For 10 crystals that contain aluminium, the minimum direct gap is computed one by one with r2SCAN using GPAW, until a value of 3.366 eV within 0.100 eV is found. Values of the volume per atom are available for all candidates from earlier calculations. They are set out in the following table.

| candidate | volume per atom (Å³) |
|---|---|
| BeAl2C2 (P-3m1) | 9.9 |
| GaAlSb2 (Pmc2_1) | 29.0 |
| GaAlN2 (P-4m2) | 11.1 |
| AlAgSe2 (I-42d) | 24.7 |
| GaAlSb2 (R3m) | 29.0 |
| Al2BN3 (P6_3mc) | 9.0 |
| ScAl3N4 (Pm-3m) | 9.2 |
| Al3AsP2 (P3m1) | 21.3 |
| CaAl2S4 (spinel) | 21.1 |
| AlInAs2 (R3m) | 25.5 |

Earlier results for crystals that contain aluminium show that a larger volume per atom mostly goes with a smaller minimum direct gap. This is used to guide the choice of candidates.

The first candidate is GaAlSb2 (R3m), and its minimum direct gap comes out as 0.706 eV. Since the result is too low, a smaller volume per atom is required. The candidate BeAl2C2 (9.9 Å³) gives 3.431 eV. The search is ended here, since this crystal is the one sought. It was found after two runs.